Search over share of Te replaced by Se for a target mean nearest-neighbour distance in WMoTe4 (single layer)

The target is a mean nearest-neighbour distance of 2.636 Å for WMoTe4 (single layer), within 0.010 Å. To find the share of Te replaced by Se that gives it, runs with PET-OMAD-S in UPET 0.3.1 were made. Only the following settings are available for the runs: 0, 25, 50, 75 and 100 %.

With the first setting, 0 %, the value is 2.733 Å. Because the opening run already used the outermost setting and came out too high, the search could move in one direction only. The next run used 50 %, with the result 2.603 Å. With the target bracketed by 0 % and 50 %, the run at 25 % follows, giving 2.636 Å. Since the result falls within the tolerance of the target, the search ends.